### Selecting a crystal from films that contain lithium by its band gap

Which of 15 films that contain lithium has a band gap of 3.9 eV, to within 0.2 eV? To answer this, the band gap is calculated candidate by candidate with r2SCAN, using VASP.

Earlier calculations provide the mean nearest-neighbour distance for every candidate, and these values are collected in the table below.

| candidate | crystal structure | film | mean nearest-neighbour distance (Å) |
|---|---|---|---|
| LiInO2(110) | I4_1/amd | 7.7 Å | 2.04 |
| Li2GaAu(110) | F-43m | 6.5 Å | 2.57 |
| LiScO2(001) | P4_12_12 | 6.6 Å | 1.91 |
| Li2SO4(001) | P2_1/c | 7.9 Å | 1.59 |
| LiBO2(010) | P2_1/c | 8.7 Å | 1.48 |
| LiC6(10-10) | P6/mmm | 7.5 Å | 1.48 |
| Li2CN2(100) | I4/mmm | 3.7 Å | 1.53 |
| LiTiO2(001) | I4_1/amd | 8.4 Å | 2.01 |
| Li2O(111) | antifluorite | 13.2 Å | 1.96 |
| LiMoC2(11-20) | R-3m | 7.7 Å | 1.94 |
| LiLu2Pt(110) | Heusler | 7.2 Å | 2.90 |
| LiRh2As(110) | Heusler | 4.1 Å | 2.53 |
| Li2SiO3(110) | Cmc2_1 | 4.6 Å | 1.67 |
| LiPd2Ge(110) | Heusler | 10.6 Å | 2.56 |
| Li2TiO3(010) | C2/c | 12.8 Å | 1.93 |

Earlier results for films that contain lithium show that those with a larger mean nearest-neighbour distance mostly have a smaller band gap, and this guides the choice of the next candidate.

The search starts with Li2SiO3(110), whose band gap is calculated to be 4.7 eV. To bring the value down toward the target, a crystal with a larger mean nearest-neighbour distance is chosen next: LiScO2(001), at 1.91 Å, which gives 3.9 eV. With this value inside the tolerance, the crystal sought has been found, and the search ends after two runs.